**Picking a crystal with a set surface energy from films with (11-20) faces**

Among 9 films with (11-20) faces, which one reaches a surface energy of 0.387 J/m², within 0.040 J/m²? Candidates are calculated one by one with SevenNet-l3i5 in SevenNet 0.13.0. Based on earlier calculations, the candidates have the following mean nearest-neighbour distance:

\begin{tabular}{lrrr}
\hline
candidate & crystal structure & film & mean nearest-neighbour distance (Å) \\
\hline
GaInSbP(11-20) & P3m1 & 4.3 Å & 2.46 \\
Al3NiCu(11-20) & P3m1 & 8.2 Å & 2.44 \\
SnPbTe2(11-20) & R-3m & 6.9 Å & 3.07 \\
ZnAlInO4(11-20) & R3m & 8.2 Å & 1.93 \\
CoNi2Si6(11-20) & P-3m1 & 7.6 Å & 2.32 \\
CoNiAs2(11-20) & P-3m1 & 9.0 Å & 2.33 \\
CdHgTeS(11-20) & P3m1 & 8.7 Å & 2.57 \\
KTiS2(11-20) & R-3m & 7.3 Å & 2.58 \\
MnNiTe2(11-20) & R-3m & 3.8 Å & 2.61 \\
\hline
\end{tabular}

For films with (11-20) faces, earlier results suggest that a larger mean nearest-neighbour distance usually comes with a lower surface energy, so the choice follows that trend.

A first run on CoNi2Si6(11-20) yields 1.289 J/m².

Since the result is above the target, I picked SnPbTe2(11-20), with a larger mean nearest-neighbour distance of 3.07 Å, and got 0.403 J/m².

With that, the search is over, since this crystal meets the target within tolerance.